Search among 14 crystals that contain tin for a band gap of 1.9 eV, within 0.2 eV. Each candidate is calculated separately with r2SCAN, using VASP 6.6.1. The geometries come from an earlier relaxation with PBE.

Known in advance for every candidate: the mean atomic mass.

```
candidate,mean atomic mass (u)
HfSn2O6 (P-3m1),56.9
Sn2TeSe (R-3m),111.0
Ta6GaSn (P-6m2),159.3
LaSn3 (Cu3Au type),123.8
Si2SnO6 (C222),30.1
Si14GeSn (Amm2),36.5
Ba3HfSn2O9 (Cmmm),64.8
Mn3Cu2AuSn2 (Pm),90.8
Sr2TiSnO6 (I4/m),43.8
Si2GeSn2C3 (R3m),50.3
Si2GeSnO8 (Immm),31.3
Si2SnC3 (P3m1),35.2
CuAu2Sn (P3m1),144.0
Si4GeSnO12 (C2),27.5
```

Earlier results for crystals that contain tin show that those with a higher mean atomic mass mostly have a smaller band gap. This guides the choice of the next candidate. The first candidate is Ta6GaSn. Its band gap comes out at 0.0 eV. To raise the result, Sn2TeSe is taken next, with a lower mean atomic mass of 111.0 u. It gives 0.0 eV. Too low. Next is a crystal with a lower mean atomic mass, namely HfSn2O6 (56.9 u), which gives 1.8 eV. The result is within the tolerance, so this is the crystal that was looked for.